### Adjusting biaxial strain in the (001) plane to reach a specified maximum zone-centre phonon frequency without LO shift in Si3Sn (P-4m2)

The aim is to find the biaxial strain in the (001) plane at which Si3Sn (P-4m2) has a maximum zone-centre phonon frequency without LO shift of 452.7 cm⁻¹, within 3.0 cm⁻¹. Each run is an LDA calculation in GPAW 26.7.0. Runs are possible at -3, -1.5, 0, +1.5 and +3 % only.

A first calculation at +1.5 % yields 447.1 cm⁻¹.

This is under the target. A second point is needed to see which way to move, so the next run is at -1.5 %: 472.4 cm⁻¹.

The target is bracketed by -1.5 % and +1.5 %. Running at 0 %, in between, gives 460.1 cm⁻¹.

The target, 452.7 cm⁻¹, lies between the results for 0 % and +1.5 %, which are adjacent settings. Both miss the tolerance. Closest: +1.5 % (447.1 cm⁻¹). A straight line between the two points gives about +0.9 %.